One by one, 13 crystals that contain tin can be calculated with PET-OMat-S+D3(BJ) in UPET 0.3.1. The question is which of them has a mean nearest-neighbour distance of 2.7055 Å, within 0.0400 Å.

The mean atomic mass of every candidate is already known and listed below.

```
candidate            mean atomic mass (u)
Cs2SnPbI6 (P4/m)                      135
TiSn3SeS7 (Cm)                         59
HfSnO4 (P2/c)                          60
Cs2SnPbBr6 (P4/m)                     107
MgSn5O6 (P4mm)                         59
Ba3ZrSn2O9 (P4/mmm)                    59
Cs2SnI4BrCl (I4mm)                    112
SnPbI4 (P2/m)                         139
ZrSn2Se2S4 (P3m1)                      68
Pt2Sn2SeS7 (P3m1)                      78
GeSnBi4Te8 (Cm)                       146
Sn4Se7S (Cm)                           88
TiSnS4 (P-3m1)                         49
```

Among crystals that contain tin, a higher mean atomic mass has mostly gone with a larger mean nearest-neighbour distance in earlier results, and the search uses this to pick candidates. The search starts with MgSn5O6, whose mean nearest-neighbour distance turns out to be 2.1758 Å. Since the result is too low, the search turns to Cs2SnPbBr6, whose mean atomic mass is higher at 107 u. Its result is 3.1002 Å. If the last two results are joined by a straight line, the target falls at a mean atomic mass of roughly 87 u. Of the remaining crystals, Sn4Se7S (88 u) is nearest, and it yields 2.6924 Å. That matches the target of 2.7055 Å within the tolerance, so the search ends with this crystal.